The task is to find, among 12 crystals that contain zinc, one with a formation energy of -1.5024 eV/atom within 0.0600 eV/atom. Candidates are calculated one after another using PBE in VASP.

The table below lists the mean nearest-neighbour distance of every candidate, taken from earlier calculations.

| candidate | structure | mean nearest-neighbour distance (Å) |
|---|---|---|
| Zn4GeSn3O12 | Cm | 1.919 |
| Zn4CdSe4S | R3m | 2.465 |
| Mn4ZnCdS8 | F-43m | 2.352 |
| Zn4GaInO7 | P6_3/mmc | 2.001 |
| Mg2ZnCdO4 | Cm | 2.017 |
| MgZnHg2O4 | Pmmm | 2.324 |
| ZnSnO3 | R3c | 2.034 |
| ScZnAuC2 | P-4m2 | 2.264 |
| MgZn4Cd3Se8 | P3m1 | 2.530 |
| Zn4CBr4 | I4/mmm | 2.513 |
| Na2ZnSe2 | P2_1/c | 2.643 |
| Li4Zn4As3P | P-43m | 2.538 |

Earlier results for crystals that contain zinc show that those with a larger mean nearest-neighbour distance mostly have a higher formation energy, and we use this to guide the choice. We start with Na2ZnSe2. Its formation energy is calculated to be -0.9384 eV/atom. This is too high, so the next candidate should have a smaller mean nearest-neighbour distance: Zn4CdSe4S, with 2.465 Å. It gives -0.6812 eV/atom. Contrary to the rule of thumb, Zn4CdSe4S takes us further from the target. Clearly the mean nearest-neighbour distance does not decide everything, but we carry on. To bring the value down, we pick a crystal with a smaller mean nearest-neighbour distance: ScZnAuC2, at 2.264 Å. This gives 0.8481 eV/atom. Against expectation, the result for ScZnAuC2 is further from the target. This shows that the mean nearest-neighbour distance alone does not determine the outcome. We continue the search. Since the value is too high, we try Zn4GaInO7, whose mean nearest-neighbour distance is smaller at 2.001 Å. The result is -1.5447 eV/atom. That is within the tolerance, so the search ends here after four runs.